Screening gold-doped crystals that contain silicon for a given substitution energy

The task is to find, among 11 gold-doped crystals that contain silicon, a crystal with a substitution energy of 0.83 eV, within 0.20 eV. We calculate the substitution energy for one candidate after another, with HSE06 in the unnamed code. From earlier calculations, the change in volume per atom of each candidate is already known. The values are listed below.

| candidate | crystal structure | defect | change in volume (%) |
|---|---|---|---|
| CdSiP2 | I-42d | Au-doped, cell of 40 atoms | -0.86 |
| Ag2SiTe3 | Cmc2_1 | Au-doped, cell of 36 atoms | -0.39 |
| WSi2 | I4/mmm | Au-doped, cell of 27 atoms | 2.03 |
| Pd2Si | P-62m | Au-doped, cell of 27 atoms | 0.77 |
| ZnAg2SiO4 | Pc | Au-doped, cell of 32 atoms | 1.91 |
| CdCuAgSiTe4 | I-4 | Au-doped, cell of 40 atoms | -0.99 |
| ZnCdSi2P4 | I-4 | Au-doped, cell of 40 atoms | -0.77 |
| BaSi2 | Pnma | Au-doped, cell of 48 atoms | 0.19 |
| Pt2Si | P31m | Au-doped, cell of 27 atoms | 0.67 |
| Si2N2O | Cmc2_1 | Au-doped, cell of 40 atoms | 1.27 |
| ZnCdSi2As4 | I-4 | Au-doped, cell of 64 atoms | 0.23 |

In earlier results for gold-doped crystals that contain silicon, crystals whose change in volume per atom is larger mostly have a substitution energy that is higher. This gives us a reasonable order in which to try the candidates.

We start the search with Au-doped Pd2Si and obtain 1.37 eV. This is too high, so we turn to a crystal with a smaller change in volume per atom: Au-doped ZnCdSi2As4, whose change in volume per atom is 0.23 %. It gives 1.43 eV. Against our rule of thumb, Au-doped ZnCdSi2As4 takes us away from the target. Other factors besides the change in volume per atom must matter, and we proceed with the search. We are above the target, and a crystal with a smaller change in volume per atom comes next: Au-doped BaSi2, at 0.19 %. Its result is 0.95 eV. With this, the target of 0.83 eV is met, and the search among the crystals ends.